The aim is to find the thickness of a film with (100) faces at which PtRu (Pmn2_1) attains a mean nearest-neighbour distance of 2.5967 Å, to within 0.0050 Å. Calculations with PET-OMat-S in UPET provide the answer. Only the settings 4.1, 5.4, 6.8 and 8.2 Å enter the calculations, so the answer must come from among them.

The search starts at 5.4 Å, where the result is 2.5615 Å.

The value lies below the target. One run alone does not reveal the direction, so we try 6.8 Å next and obtain 2.5986 Å.

This meets the target of 2.5967 Å within the tolerance, so no further runs are needed.